**Crystals that contain aluminium: selection by volume per atom**

Calculations with r2SCAN in VASP, made for one candidate at a time, are used to identify which of 13 crystals that contain aluminium has a volume per atom of 15.01 Å³, within 0.60 Å³.

For all candidates, the mean atomic mass is known already, as listed here.

```
candidate     structure  mean atomic mass (u)
Al2GaBiO6            R3                    43
AlIn2AsP2            Cm                    66
Al4P3N              R3m                    27
Al5GaAs3P3         P3m1                    44
AlGaIn2As2N2         Pm                    63
AlGaAsN              Pm                    46
AlHgO2             R-3m                    65
Al4CuRh            C2/m                    46
AlGa3H12           R-3m                    16
AlIn3Sb3N           R3m                    94
Al5GaSb6           Pmm2                    78
AlB3AsPN2            Cm                    24
NbAl6Mo          P4/mmm                    44
```

Among crystals that contain aluminium, a higher mean atomic mass has mostly gone with a larger volume per atom in earlier results. The choice of candidate follows this.

1. The first candidate is AlGa3H12, with a calculated volume per atom of 11.97 Å³.
2. The value is below the target. Moving to a higher mean atomic mass, the search turns to Al4P3N (27 u), which gives 17.78 Å³.
3. The last two results, on a straight line, point to a mean atomic mass near 22 u. Among the candidates not yet calculated, AlB3AsPN2 (24 u) lies nearest and gives 14.75 Å³.

With this value inside the tolerance, the search is complete after three runs.